ZnGeN2 (Pna2_1): the share of Ge replaced by Si that gives a lattice parameter a of 5.2936 Å within 0.0100 Å is sought. Each run uses PBEsol in VASP. Runs are possible only at 0, 25, 50, 75 and 100 %.

First run at 25 % gives 5.3940 Å. The value is above target. To find the direction, a second run at 75 % gives 5.2903 Å.

This result is close enough to 5.2936 Å, and the search ends. For exactly 5.2936 Å, interpolation gives about 73.4 %.